We search for the strain along [110] under uniaxial stress at which the density of Sr2TiSnO6 (I4/m) reaches 5.543 g/cm³ within 0.004 g/cm³, computing each run with SevenNet-0 in SevenNet 0.13.0. We restrict the calculations to the settings 0, +1, +2 and +3 %, since the setup admits no others.

The first run, at 0 %, gives 5.601 g/cm³.

The current value is too high. Since stretching a crystal usually lowers its density, the search moves to +2 %, which gives 5.543 g/cm³.

This is close enough to the target of 5.543 g/cm³, and the protocol ends after two runs.